The minimum direct gap of SrTiO3 (cubic perovskite) should come to 1.974 eV, within 0.008 eV. I searched for the shear strain between [110] and [001] that does this, using LDA in FLEUR. Before these runs, the structures were relaxed with a different method, r2SCAN. Keep in mind that the settings are limited to 0, +1.12, +2.25 and +3.38 %.

At +1.12 %, the result was 2.078 eV.

That was above the target, and one run can't show the direction. A second run at +2.25 % gave 2.026 eV.

A linear estimate from the last two runs puts the target near +3.4 %. I used +3.38 %, the closest setting available. The result was 1.973 eV.

This lies within the tolerance of the target. The search took three runs.